Search over biaxial strain in the (001) plane for the target density of Zr2VWO8 (Cmmm)

The goal is the biaxial strain in the (001) plane that brings the density of Zr2VWO8 (Cmmm) to 6.481 g/cm³, with a tolerance of 0.005 g/cm³. The runs use PBEsol in the unnamed code. Only the settings -1.5, -1, -0.5 and 0 % are available for runs.

Starting at −1 %, the calculation gives 6.447 g/cm³. Because stretching a crystal usually lowers its density, a result that is too low points to −1.5 % as the next setting. That run gives 6.482 g/cm³. This lies within the tolerance of the target, so the search ends here. To reach exactly 6.481 g/cm³, interpolation between the runs suggests a setting of about −1.486 %.